**Adjusting strain along [1-100] under uniaxial stress to reach a target transverse strain in PdTe2 (CdI2 type)**

Target for this search: a transverse strain of 0.38 % for PdTe2 (CdI2 type), within 0.08 %, set by choosing the strain along [1-100] under uniaxial stress. The runs are done with r2SCAN in the unnamed code. Runs are possible only at the following settings: -2, -1, +1 and +2 %.

A first run at +2 % comes out at -0.82 %.

The value so far is too low. Because a crystal that is stretched in one direction usually shrinks across it, the next run uses -1 %, which gives 0.35 %.

The target is reached at -1 %, with 0.35 %. In total, two runs were needed.